**A search for a given change in volume per atom among point defects in crystals that contain platinum**

We search 10 point defects in crystals that contain platinum for a change in volume per atom of -1.20 %, within 0.30 %, using rSCAN calculations in VASP, one candidate after another. Before starting, look at the distance to the site's neighbours of the candidates, which earlier calculations provide:

| candidate | crystal structure | defect | mean distance to neighbours (Å) |
|---|---|---|---|
| Al3CuPt | P-3m1 | Pb-doped, cell of 30 atoms | 2.903 |
| In2Pt | antifluorite | 25% Sn | 2.973 |
| PtSn | NiAs type | Au-doped, cell of 32 atoms | 2.803 |
| Hg4Pt | Im-3m | 25% Mg | 2.625 |
| NiPt3Si4 | Pm | 25% Sb | 2.765 |
| V3Pt | Pm-3n | 16.7% Hf | 2.854 |
| Ni5Pt3Si2Ge2 | P3m1 | 16.7% Zn | 2.632 |
| PdPtSi2 | P2_1/m | 25% Al, −2% biaxial strain in the (100) plane | 2.598 |
| Pt2WMo | Pmm2 | 25% Au | 2.801 |
| Pt3Rh | Cu3Au type | 16.7% Pd | 2.760 |

In earlier results for point defects in crystals that contain platinum, crystals with a larger distance to the site's neighbours mostly show a larger change in volume per atom. That is the rule used here to select candidates.

The search begins with Pt2WMo with 25% Au, whose change in volume per atom is 1.62 %. With the value above the target, Pt3Rh with 16.7% Pd is chosen for its smaller distance to the site's neighbours of 2.760 Å. It yields -0.47 %. The result is too high, so the search moves to a smaller distance to the site's neighbours. For Hg4Pt with 25% Mg, with 2.625 Å, the value is -3.14 %. The result is too low, so the search moves to a larger distance to the site's neighbours. For Ni5Pt3Si2Ge2 with 16.7% Zn, with 2.632 Å, the value is -1.05 %. Since the result lies within the tolerance, the search is over and this crystal is the one sought.